**Setting the density of Nb2PdPtSi2 (Pmn2_1) by adjustment of biaxial strain in the (001) plane**

The task is to determine the biaxial strain in the (001) plane at which the density of Nb2PdPtSi2 (Pmn2_1) reaches 10.118 g/cm³, within 0.020 g/cm³. This is addressed by calculations with PBEsol in VASP 6.6.1. Only the following settings can be evaluated: 0, +1, +2 and +3 %.

The search begins at +3 %, which gives 9.753 g/cm³. With the result too low, the next setting is chosen on the side indicated by physics: stretching a crystal usually lowers its density. The run at +2 % returns 9.872 g/cm³.

Drawing a straight line through the two most recent results gives an estimate of about -0.1 %. At 0 %, the nearest setting available, the value is 10.105 g/cm³. The result agrees with the target of 10.118 g/cm³ within the tolerance, so no further runs are needed.